The search covers 9 crystals of three elements. Goal: a volume per atom of 33.9 Å³, within 0.9 Å³. Each candidate is run separately with r2SCAN in VASP.

Each candidate comes with a known mean atomic mass, as follows:

```
candidate         mean atomic mass (u)
YRh2Ge2 (I4/mmm)                    88
Y3Sc4N7 (R-3m)                      39
InAuTe2 (R3m)                      142
LiTi2O4 (spinel)                    24
SiSn2Pb5 (R3m)                     163
Zn2AlPd (F-43m)                     66
Zn3MoN4 (Pm)                        44
ZrSnO3 (P4mm)                       52
Cd3PbS4 (Pm-3m)                     84
```

The choice rests on earlier results for crystals of three elements. There, the volume per atom is mostly larger where the mean atomic mass is higher.

To begin, YRh2Ge2 was calculated. It gives 17.4 Å³. To bring the value up, the next candidate has a higher mean atomic mass: SiSn2Pb5 (163 u). It returns 37.2 Å³. Joining the last two results by a straight line points to a mean atomic mass of roughly 150 u. InAuTe2 lies nearest with 142 u and yields 34.0 Å³. That matches 33.9 Å³ within the tolerance, so this is the crystal.